Among 15 crystals of space group R3, we look for one with a mean nearest-neighbour distance of 2.005 Å, within 0.030 Å. The mean nearest-neighbour distance is calculated with optB88-vdW using SIESTA, for one candidate after another.

The mean atomic mass is already known for every candidate and is listed in the table below.

```
candidate,mean atomic mass (u)
TiZn2GeO6,35
BaSrLaRuO6,56
Sc2TiGeO6,31
La3ScO6,56
La2ScInO6,53
Zr6PC2N,62
MgZn5O6,37
Cd6Se5S,92
Hg6Se5S,136
TiFeCl6,40
Pd4Bi4Te3Se,144
ScIn3O6,49
Sc2GaInO6,37
LuAlGa2S6,53
Ni2Bi2Se3S3,87
```

For crystals of space group R3, a higher mean atomic mass has mostly gone together with a larger mean nearest-neighbour distance in earlier results. We use this to decide which candidate to try.

First we calculate TiFeCl6 and obtain 2.381 Å.

This is above the target. A lower mean atomic mass should help. TiZn2GeO6 has a mean atomic mass of 35 u, and its result is 1.917 Å.

That is too low, so the next candidate should have a higher mean atomic mass: MgZn5O6, at 37 u. It gives 1.993 Å.

With this result the search ends: this crystal is the one that was looked for.